The search described below seeks the pressure at which Rb2AgBiCl6 (P4/mmm) has a lattice parameter a of 5.123 Å, within 0.010 Å, with every run done with PBE in VASP 6.6.1. Runs are available at 0, 2, 4 and 8 GPa and at no other settings, which means the setting in question can only be one of these.

The first run, at 4 GPa, gives 5.247 Å.

It is known that pressure usually shortens the lattice parameters. With the current value too high, this pointed the search toward 8 GPa, and the run there gave 5.122 Å. That is close enough to 5.123 Å to fall within the tolerance, and no further runs were needed.